At which pressure does the maximum zone-centre phonon frequency without LO shift of CsO (Immm) reach 798.0 cm⁻¹, within 2.0 cm⁻¹? PBE calculations in VASP answer this. Runs can be done only at 0, 1, 2 and 4 GPa.

A first calculation at 0 GPa yields 788.9 cm⁻¹. An extreme setting was tried first. Its result falls short of the target, which leaves settings on one side only. Next: 1 GPa, with 797.6 cm⁻¹. That meets the target 798.0 cm⁻¹ within the tolerance. Search complete after two runs.